Our aim is to tune the share of In replaced by Bi until the lattice parameter a of InAgO2 (R-3m) equals 3.583 Å within 0.020 Å, with every step computed using PBE in the unnamed plane-wave code. A run is possible at each of 0, 33.3, 66.7 and 100 %, and these are the only settings we can use.

A first calculation at 100 % returns 3.698 Å.
The first run already used a setting at one end of the available range, and its value came out too high. Only settings on one side of it are therefore left to try, so the search moves on to 33.3 %, which gives 3.449 Å.
A linear estimate from the last two runs places the target at roughly 69 %, so the next run is at the nearest available setting, 66.7 %. It gives 3.572 Å.
The result is close enough to the target value of 3.583 Å to fall within the tolerance, and the search is complete after three runs.